## A worked example: setting the density of In2Bi3Sb (P-6m2) through the biaxial strain in the (10-10) plane

In this example we ask at which biaxial strain in the (10-10) plane the density of In2Bi3Sb (P-6m2) reaches 8.254 g/cm³, within 0.006 g/cm³. We answer the question with calculations using PBE in VASP 6.6.1. In the present case, a calculation can be run at -1.5, 0, +1.5 and +3 % only.

The first run, at 0 %, gives 8.357 g/cm³. The value so far is too high. We know that stretching a crystal usually lowers its density, so the next setting to try is +1.5 %. It gives 8.305 g/cm³. A linear estimate from the last two runs places the target near +3.0 %. The closest setting we can use is +3 %, and there the result is 8.258 g/cm³. This lies within the tolerance, and we stop the search at this point.